Using G0W0@PBEsol in VASP 6.6.1, we determined the biaxial strain in the (001) plane required for the band gap of CsF (rock salt) to equal 8.054 eV within 0.020 eV. The structures were not relaxed in this step but had already been optimised with PBEsol. Runs are available at 0, +1.5, +3 and +4.5 % and at no other settings.

An initial calculation at 0 % returned 8.355 eV. An extreme setting was used for the first run, and its value exceeded the target. The remaining candidates therefore all lay to one side of it. Moving to +3 % gave 8.104 eV. The value moved towards the target without reaching it. A further calculation at +4.5 % returned 7.983 eV. No setting met the tolerance. The target of 8.054 eV lies between the results for +3 % and +4.5 %, which are neighbouring settings, but neither result is close enough. The nearer of the two is +3 %, with 8.104 eV, and linear interpolation between them places the target at about +3.6 %.